Searching among crystals that contain gallium for a target band gap

This section seeks, among 8 crystals that contain gallium, one whose band gap is 1.23 eV within 0.06 eV. Each candidate is calculated in turn with PBE in Quantum ESPRESSO. Values of the volume per atom, known from earlier calculations, are collected below for all candidates.

| candidate | structure | volume per atom (Å³) |
|---|---|---|
| Ga2SbP | P-4m2 | 25.19 |
| GaS | NiAs type | 18.68 |
| Ga4BiAs3 | P-4m2 | 25.97 |
| Ga2CdO4 | spinel | 11.91 |
| GaCuTe2 | I-42d | 28.30 |
| NbGaPb2O6 | P4/mmm | 12.99 |
| Sc2AlGaB2N6 | Cm | 10.50 |
| AlGa3InSb5 | Imm2 | 31.35 |

For crystals that contain gallium, earlier results indicate that a larger volume per atom usually comes with a smaller band gap. The search uses this as a guide.

1. Starting with Ga2SbP, the calculation gives 0.00 eV.
2. With the value too low, NbGaPb2O6 follows, having a smaller volume per atom of 12.99 Å³. It gives 1.31 eV.
3. With the value too high, GaS follows, having a larger volume per atom of 18.68 Å³. It gives 0.00 eV.

After three runs, the search ends without a match. Going by the results so far and the rule that guided the search, the wanted crystal should have a volume per atom between 12.99 Å³ and 18.68 Å³, yet none of the untried candidates falls in that range. The closest result was that of NbGaPb2O6, with 1.31 eV.